The task is to find the pressure at which Cr3Si (Pm-3n) has a density of 6.926 g/cm³, to within 0.040 g/cm³. The calculations use PBE in CP2K 2026.2. Only the following settings are available for runs: 0, 4, 8 and 16 GPa.

The run at 0 GPa comes first and gives 6.642 g/cm³. The value so far is too low. Since pressure raises the density, the next setting should be 4 GPa. The run at 4 GPa gives 6.749 g/cm³. If the value changes linearly, the target lies at about 10.6 GPa. So we take 8 GPa, the nearest setting, and find 6.850 g/cm³. We moved in the right direction, but not far enough. The next run, at 16 GPa, gives 7.041 g/cm³. No setting meets the target of 6.926 g/cm³. Its value lies between the results for the neighbouring settings 8 GPa and 16 GPa, but both miss the tolerance. The nearer one is 8 GPa, which gives 6.850 g/cm³. Interpolating linearly between them, the target would be reached at about 11.2 GPa.